**Target volume per atom of Sr2CaF6 (Immm): scan over biaxial strain in the (001) plane**

The task was to find the biaxial strain in the (001) plane at which the volume per atom of Sr2CaF6 (Immm) reached 15.9 Å³, within 0.1 Å³. This was answered with calculations using PET-MAD-S 1.6 in UPET. Runs could be carried out only at 0, +1.2, +2.4 and +3.6 %.

At 0 %, the first calculation gave 15.3 Å³. Because stretching a crystal usually gives it more volume, a value that was too low pointed towards +2.4 %. The run at +2.4 % gave 15.7 Å³. The last two runs, joined by a straight line, pointed to about +3.6 %. The next run was therefore made at +3.6 %, the nearest available setting, and gave 15.9 Å³. This was within the tolerance, and the search ended there.

Below, the runs are listed in the order they were made.

| strain (%) | volume per atom (Å³) |
|---|---|
| 0 | 15.3 |
| 2.4 | 15.7 |
| 3.6 | 15.9 |